For AlN (rock salt), which share of N replaced by P gives a lattice parameter a of 4.96 Å, within 0.04 Å? Each run is an r2SCAN calculation in VASP. The set of possible settings is fixed. It consists of 0, 25, 50, 75 and 100 %.

A first calculation at 0 % yields 4.03 Å.
The first run used a setting at one end of the range. Its result was too low. Only settings on one side remain. The next run uses 25 % and gives 4.36 Å.
By a linear estimate the target lies near 70 %. The nearest setting available is 75 %. Result: 4.85 Å.
Go further in the same direction. At 100 %, the result is 5.04 Å.
No setting meets the tolerance. 75 % and 100 % are neighbouring settings. The target 4.96 Å lies between their results, but neither result is close enough. The closer one is 100 %, with 5.04 Å. A straight line between the two results reaches the target at about 89 %.

Below is every run from the text above, in the order of calculation.

```
share replaced (%)	a (Å)
0	4.03
25	4.36
75	4.85
100	5.04
```